Screening crystals of space group P4/mbm for a target maximum zone-centre phonon frequency without LO shift

The task was to identify which of 13 crystals of space group P4/mbm has a maximum zone-centre phonon frequency without LO shift of 473 cm⁻¹ within 10 cm⁻¹. The maximum zone-centre phonon frequency without LO shift was computed successively for individual candidates with PBEsol in the unnamed plane-wave code.

The bulk modulus of each candidate, known from earlier calculations, is listed in the following table.

| candidate | bulk modulus (GPa) |
|---|---|
| BaSe3 | 48 |
| Ti2TaSi2 | 177 |
| Zr2TaSi2 | 168 |
| Ti2RuSi2 | 186 |
| Ti2WSi2 | 193 |
| Ti2MoGe2 | 172 |
| Ti2PtSi2 | 183 |
| La2Pd2Bi | 81 |
| Zr2WSi2 | 184 |
| Th3Pb2 | 80 |
| TiNb2Si2 | 193 |
| La2Ni2Sn | 79 |
| Hf2TaSi2 | 175 |

Among crystals of space group P4/mbm, a higher bulk modulus has mostly been found together with a higher maximum zone-centre phonon frequency without LO shift in earlier results, and the selection of candidates was guided accordingly.

1. The first candidate, TiNb2Si2, gives a maximum zone-centre phonon frequency without LO shift of 487 cm⁻¹.
2. The value lies above the target. The next candidate, Ti2RuSi2, has a lower bulk modulus of 186 GPa and gives 475 cm⁻¹.

This agrees with the target of 473 cm⁻¹ within the tolerance, so this crystal is the one sought, identified after two runs.